## Finding the biaxial strain in the (0001) plane at which ZnCdTeSe (P3m1) reaches a target volume per atom

To find the biaxial strain in the (0001) plane that brings the volume per atom of ZnCdTeSe (P3m1) to 30.15 Å³ (tolerance 0.04 Å³), we ran a series of PET-OMat-S calculations in UPET. Within this study, runs can be made at -1, -0.5, 0, +0.5 and +1 % and at no other setting.

The first run, at +0.5 %, gives 30.02 Å³. At this stage the result was too low. It is known that stretching a crystal usually gives it more volume, so +1 % was chosen next, giving 30.23 Å³. Neither +0.5 % nor +1 %, which are neighbouring settings, gives a result within the tolerance, although the target of 30.15 Å³ lies between their values. The closest result is that of +1 %, namely 30.23 Å³. A linear estimate between the two points gives about +0.81 %.